# Searching films that contain copper for a given work function

This page records a search among 10 films that contain copper for a work function of 4.3 eV (tolerance 0.1 eV). Each candidate was calculated individually with LDA as implemented in CP2K.

For each candidate, the mean nearest-neighbour distance has already been calculated. These values are collected below.

```json
[
  {"candidate": "YCu(110)", "crystal structure": "–", "film": "7 Å, Y at the surface", "mean nearest-neighbour distance (Å)": 2.826},
  {"candidate": "Al5Cu2(110)", "crystal structure": "–", "film": "10 Å, Cu at the surface", "mean nearest-neighbour distance (Å)": 2.462},
  {"candidate": "Ni3CuSn2(001)", "crystal structure": "–", "film": "13 Å, Sn at the surface", "mean nearest-neighbour distance (Å)": 2.460},
  {"candidate": "La2Al6CoCu(100)", "crystal structure": "–", "film": "8 Å, Co at the surface", "mean nearest-neighbour distance (Å)": 2.527},
  {"candidate": "TiAl2Cu(100)", "crystal structure": "Pmn2_1", "film": "8.2 Å", "mean nearest-neighbour distance (Å)": 2.547},
  {"candidate": "ZnNi2Cu(110)", "crystal structure": "Heusler", "film": "4.0 Å", "mean nearest-neighbour distance (Å)": 2.383},
  {"candidate": "AlNi3CuSn(001)", "crystal structure": "–", "film": "13 Å, Al at the surface", "mean nearest-neighbour distance (Å)": 2.402},
  {"candidate": "ZrCuSiAs(100)", "crystal structure": "P4/nmm", "film": "3.6 Å", "mean nearest-neighbour distance (Å)": 2.435},
  {"candidate": "Ni2Cu3(001)", "crystal structure": "C2/m", "film": "7.9 Å", "mean nearest-neighbour distance (Å)": 2.380},
  {"candidate": "LaGa3Cu(100)", "crystal structure": "I4mm", "film": "4.2 Å", "mean nearest-neighbour distance (Å)": 2.588}
]
```

Within films that contain copper, the mean nearest-neighbour distance and the work function have mostly moved in opposite directions in earlier results, those with a larger mean nearest-neighbour distance having a smaller work function. The next candidate is chosen accordingly.

For TiAl2Cu(100), the first candidate, the calculated work function is 4.5 eV. To lower the result, a candidate with a larger mean nearest-neighbour distance is needed. LaGa3Cu(100), at 2.588 Å, gives 4.3 eV. Since the value is within the tolerance, this crystal is identified as the one sought, and no further candidates need to be examined.